Aim of these runs: find the pressure at which the lattice parameter a of LaAlCu2O4 (C2/m) comes to 11.248 Å within 0.010 Å. Method: SevenNet-l3i5+D3(BJ), program: SevenNet. I can only run the calculations at 0, 2.5, 5 and 10 GPa.

I start at 0 GPa, which gives 11.448 Å. Pressure usually shortens the lattice parameters. With the current value too high, that points me to 5 GPa, and the run there gives 11.377 Å. That moved the right way but not far enough, so I go further, to 10 GPa. It gives 11.250 Å. That is inside the tolerance, and I need no further runs.

All runs described above are listed below in the order I made them.

```
pressure (GPa),a (Å)
0,11.448
5,11.377
10,11.250
```